For Pt (fcc), the density of states near the Fermi level should reach 1.557 states/eV per atom, give or take 0.007 states/eV per atom. The setting varied is the share of Pt replaced by Pd, and each run uses LDA in FLEUR MaX-R8.1. The crystal structures were relaxed with PBEsol before these calculations. Runs are available only at the following settings: 0, 37.5, 62.5, 75 and 100 %.

The search starts at 100 %, which gives 1.618 states/eV per atom. Since the first value, taken at one end of the available settings, was too high, the remaining candidates all lie on a single side. Next comes 75 %, and it gives 1.574 states/eV per atom. A straight line through the last two runs reaches the target at about 65 %. The nearest available setting is 62.5 %, which gives 1.557 states/eV per atom. That falls within the tolerance, which completes the search in three runs.